**Screening films that contain tellurium for a given electron affinity**

This section searches 8 films that contain tellurium for one with an electron affinity of 4.2 eV within 0.1 eV. Each candidate's electron affinity is calculated in turn with HSE06+D3(BJ), using VASP. The crystal structures were relaxed beforehand with PBEsol, a different method from the one used for the values here. Earlier calculations give the following values of band gap for the candidates.

| candidate | crystal structure | film | band gap (eV) |
|---|---|---|---|
| HgCdTe2(11-20) | P3m1 | 9.2 Å | 1.89 |
| TeS2(10-11) | – | 10 Å, S at the surface | 0.75 |
| SrTe(110) | rock salt | 14.0 Å | 2.26 |
| CdHg2Te3(010) | Imm2 | 13.8 Å | 1.26 |
| Mg4TeSe3(010) | Cm | 4.3 Å | 3.85 |
| BiSbTe2S(010) | Cm | 8.4 Å | 0.99 |
| LiInTe2(11-20) | P3m1 | 6.8 Å | 2.02 |
| CdHgTeSe(11-20) | R3m | 8.9 Å | 1.56 |

The choice is guided by earlier results for films that contain tellurium, in which a larger band gap usually accompanies a smaller electron affinity.

The first candidate is SrTe(110), whose electron affinity comes out at 2.4 eV.

Since the result is below the target, TeS2(10-11) is chosen next for its smaller band gap of 0.75 eV. Its result is 5.1 eV.

Linear estimate from the last two results: band gap about 1.25 eV. Closest remaining candidate: CdHg2Te3(010), at 1.26 eV. Result: 4.2 eV.

This crystal is therefore the one being looked for.